### A step-by-step search among crystals of four elements for a target effective hole mass

Our task is to find a crystal. It should have an effective hole mass of 0.576 mₑ, within 0.060 mₑ. The candidates are 9 crystals of four elements, and we calculate them one by one with PBEsol in CP2K 2026.2. The structures used here were not relaxed with the same method. They were relaxed beforehand with r2SCAN. The next table shows one known value per candidate. It is the band gap, taken from earlier calculations.

| candidate | structure | band gap (eV) |
|---|---|---|
| Ba3HfSn2O9 | P4/mmm | 1.334 |
| AlGa2In2P5 | Cm | 1.222 |
| BaAl2SnO6 | I-42m | 0.900 |
| LuScAl2Se6 | P2_1/c | 0.459 |
| LaYNb2O8 | P2 | 3.353 |
| SrTa2Bi2O9 | I4/mmm | 2.154 |
| LaAl2BiO6 | R32 | 2.504 |
| Hf2SiSnO8 | Immm | 2.555 |
| Hf2SiSnO8 | Imm2 | 2.428 |

Earlier work on crystals of four elements gives us a hint. If the band gap is larger, the effective hole mass is mostly larger as well. We follow this hint when choosing.

The search starts at Ba3HfSn2O9. There the effective hole mass is 1.269 mₑ. The result is above what we want. We turn to LuScAl2Se6, which has a smaller band gap of 0.459 eV. Its calculation gives 0.317 mₑ. By a straight line through the last two points, the target lies near 0.697 eV in band gap. BaAl2SnO6 (0.900 eV) is nearest and gives 0.983 mₑ. This search ends without finding the wanted crystal. The results so far narrow the band gap down to a range. The search rule narrows it in the same way. That range runs from 0.459 eV to 0.900 eV. No untried candidate has a band gap inside it. The closest we came was LuScAl2Se6, at 0.317 mₑ.